The task: among 9 germanium-doped crystals that contain antimony, find one whose substitution energy is 0.666 eV, within 0.040 eV. We run PBE in VASP 6.6.1 for one crystal at a time.

Earlier calculations give the change in volume per atom of each candidate. Here they are.

| candidate | crystal structure | defect | change in volume (%) |
|---|---|---|---|
| AlGa2SbP2 | P3m1 | Ge-doped, cell of 24 atoms | 0.315 |
| ScNiSb | half-Heusler | Ge-doped, cell of 24 atoms | −1.145 |
| Al3SbAs2 | Imm2 | Ge-doped, cell of 30 atoms | 0.885 |
| Zr10Al3Sb3 | P-62m | Ge-doped, cell of 32 atoms | −0.398 |
| In4SbP2N | P-4m2 | Ge-doped, cell of 32 atoms | 0.775 |
| Al4SbAsP2 | P-42m | Ge-doped, cell of 32 atoms | 0.955 |
| In4SbAsP2 | R3m | Ge-doped, cell of 32 atoms | −0.562 |
| AlGa3Sb4 | Pm | Ge-doped, cell of 32 atoms | 0.470 |
| AlGa2SbAs2 | Cm | Ge-doped, cell of 36 atoms | −1.251 |

Earlier results give us a rule of thumb for germanium-doped crystals that contain antimony. When the change in volume per atom is larger, the substitution energy is mostly higher too. This guides which candidate we try. We begin with Ge-doped In4SbAsP2 and get 1.107 eV. We are above the target. So we look for a smaller change in volume per atom. Ge-doped ScNiSb, at −1.145 %, gives 0.660 eV. This is the crystal we were looking for.